Our task is to find a crystal. It should have a Debye temperature of 578.5 K, within 10.0 K. The candidates are 11 crystals of space group R-3m, and we calculate them one by one with MACE-MPA-0 in MACE 0.3.16.

For each candidate, the mean nearest-neighbour distance has been calculated before. These values are collected below.

| candidate | mean nearest-neighbour distance (Å) |
|---|---|
| TaCrC2 | 2.111 |
| SrMgTe2 | 3.104 |
| CdCN2 | 1.529 |
| Hf2FePt3 | 2.694 |
| Ni3PtSi8 | 2.357 |
| MgSiAs2 | 2.602 |
| CaLi4ZnSn2 | 2.803 |
| TiNbO4 | 2.142 |
| Zr6NbN7 | 2.288 |
| Hf3Nb2C5 | 2.287 |
| AlNiCu2 | 2.550 |

The mean nearest-neighbour distance is a good guide here. For crystals of space group R-3m, earlier results show that a larger mean nearest-neighbour distance mostly means a lower Debye temperature. We choose candidates with this in mind.

1. Our first choice is MgSiAs2. For it we obtain 368.1 K.
2. The value lies below the target. The next candidate should have a smaller mean nearest-neighbour distance. TaCrC2 has 2.111 Å, and it gives 581.6 K.

This crystal is the one we wanted. The search ends after two runs.